### Which pressure gives RbYS2 (R-3m) the band gap we want

The target is a band gap of 2.13 eV for RbYS2 (R-3m), within 0.01 eV. I varied the pressure and calculated each setting with PBEsol in VASP. The settings available to me are 0, 0.5, 1 and 2 GPa, and nothing in between.

I started at 0 GPa. That gives 2.15 eV.

My first run sat at the very end of the available settings. Its value came out too high. So the search can only move in one direction. I ran 0.5 GPa next. The result is 2.13 eV.

That is close enough to the target of 2.13 eV, and I stopped there.